### Adjusting the biaxial strain in the (001) plane to give AlSb (zinc blende) a chosen minimum direct gap

Here I looked for the biaxial strain in the (001) plane that gives AlSb (zinc blende) a minimum direct gap of 1.68 eV, allowing a deviation of 0.01 eV. All runs used TPSS in VASP 6.6.1. Keep in mind that we can only run the calculations at -0.8, 0, +0.8 and +1.6 %, so the answer has to be one of those settings.

The first run, at +0.8 %, gives 1.53 eV. This is below the target. With only one point it is not clear in which direction to move, so I tried +1.6 % next, which gives 1.42 eV. The last two points, joined by a straight line, hit the target at about -0.29 %. The nearest setting to that is 0 %, which comes out at 1.65 eV. The value moved toward the target, though not far enough. Going further, to -0.8 %, gives 1.69 eV. This result is within the tolerance, which ends the search.